Among 13 crystals that contain aluminium, we look for one whose volume per atom equals 23.09 Å³ to within 0.60 Å³. The volume per atom is calculated with PBE in VASP, one candidate after another. As a guide, the following table gives the known mean atomic mass of each candidate.

\begin{tabular}{lrr}
\hline
candidate & structure & mean atomic mass (u) \\
\hline
Ti4Al7Pt & Pmmm & 47.95 \\
Cr3Al4Sn6 & Ama2 & 75.09 \\
TiNbAl2 & P4/mmm & 48.68 \\
Ti3AlGe2 & P6\_3/mmc & 52.64 \\
MnAl3Ni4 & Im-3m & 46.33 \\
AlPt & CsCl type & 111.03 \\
Ti2Cr2AlN3 & P6\_3mc & 33.59 \\
AlIn6Sb3As4 & R3m & 98.63 \\
Mn2AlInCo4 & R-3m & 60.93 \\
HfV6Al6 & P6/mmm & 49.69 \\
Al2Ga6As7P & Cm & 64.23 \\
TiAlN & I-4m2 & 29.62 \\
AlIn3SbAsP2 & Pmm2 & 78.76 \\
\hline
\end{tabular}

Within crystals that contain aluminium, earlier results show that a larger volume per atom is mostly found together with a higher mean atomic mass, and we let this guide the choice.

The first candidate is TiNbAl2, and the calculation gives a volume per atom of 16.52 Å³.

To raise the result, a candidate with a higher mean atomic mass is selected: AlIn3SbAsP2 (78.76 u), giving 27.82 Å³.

If we draw a straight line through the last two results, the target falls at a mean atomic mass of roughly 66.17 u. The closest remaining candidate is Al2Ga6As7P, at 64.23 u, which yields 23.31 Å³.

This crystal thus meets the target of 23.09 Å³ within the tolerance, and the search is complete after three runs.